## Screening crystals that contain tellurium for a target band gap

Which of 16 crystals that contain tellurium has a band gap of 0.967 eV, within 0.090 eV? We calculate the band gap one candidate at a time with TM in VASP. Known values of mean atomic mass for all candidates are given below.

| candidate | structure | mean atomic mass (u) |
|---|---|---|
| ZnBeTe2 | R3m | 82.4 |
| Mg3HgTe4 | P-43m | 98.0 |
| Cd3PbTe4 | Pm-3m | 131.9 |
| ZnTe | R3m | 96.5 |
| Hg3PbTe4 | Pm-3m | 164.9 |
| Cd5HgTe4Se2 | P3m1 | 119.2 |
| NbTe4 | P4/mcc | 120.7 |
| TeSe3 | R-3c | 91.1 |
| ZnTe | zinc blende | 96.5 |
| Zn3HgTe4 | P-43m | 113.4 |
| MgTe | zinc blende | 76.0 |
| CaTe | NiAs type | 83.8 |
| Sn3PbTe4 | Pm-3m | 134.2 |
| MgTe | NiAs type | 76.0 |
| Mg3CdTe4 | P-43m | 87.0 |
| ZnTe | rock salt | 96.5 |

For crystals that contain tellurium, earlier results link a higher mean atomic mass mostly to a smaller band gap. This guides the selection.

The first candidate, Sn3PbTe4, gives 0.000 eV.

The value is too low. Zn3HgTe4, with a lower mean atomic mass (113.4 u), gives 0.984 eV.

This crystal meets the target of 0.967 eV, ending the search after two runs.